# Search over pressure for a target minimum optical phonon frequency of Al2CoNi (P4/mmm)

We look for the pressure that brings the minimum optical phonon frequency of Al2CoNi (P4/mmm) to 200 cm⁻¹, to within 1 cm⁻¹, with r2SCAN calculations run in the unnamed code. Runs can be done only at 0, 4, 8, 12 and 16 GPa.

The run at 0 GPa comes first and returns 193 cm⁻¹. With the starting setting at one end of the range giving too low a value, all remaining candidates lie on one side. Running 4 GPa gives 200 cm⁻¹. The result is close enough to 200 cm⁻¹, and the search ends here.